# Mg2GeO4 (spinel): finding the pressure that gives the wanted mean nearest-neighbour distance

The mean nearest-neighbour distance of Mg2GeO4 (spinel) should come to 1.8631 Å (tolerance 0.0020 Å). The pressure is varied, and each setting is calculated with PBEsol in VASP 6.6.1. The available settings are 0, 3, 6 and 9 GPa, and no others can be run.

At 0 GPa the result is 1.8681 Å. Current value too high. As pressure usually brings the atoms closer together, 6 GPa is the setting to try now. It gives 1.8511 Å.

The last two runs, joined by a straight line, put the target near 1.8 GPa. Next is 3 GPa, the nearest available, with 1.8594 Å. Between 0 GPa and 3 GPa the result passes 1.8631 Å, yet both miss the tolerance. There is no setting in between. Best available: 3 GPa, giving 1.8594 Å. By a straight line between the two, the target would be reached at roughly 1.7 GPa.